# KLaHf2O6 (P4/mmm): determination of the pressure that yields a specified mean nearest-neighbour distance

Calculations with PBEsol in VASP were used to establish at which pressure the mean nearest-neighbour distance of KLaHf2O6 (P4/mmm) comes to 2.1856 Å, with a tolerance of 0.0010 Å. No settings other than 0, 1.5, 3 and 6 GPa are accessible in the calculations.

At 1.5 GPa, the first calculation yielded 2.1910 Å. Because pressure usually brings the atoms closer together, a result that is too high indicates on which side the next setting lies. 3 GPa was therefore run, giving 2.1851 Å.

The required value of 2.1856 Å is reproduced within the tolerance. No further settings were tried. Interpolation between the runs indicates that exactly 2.1856 Å would be reached at about 2.87 GPa.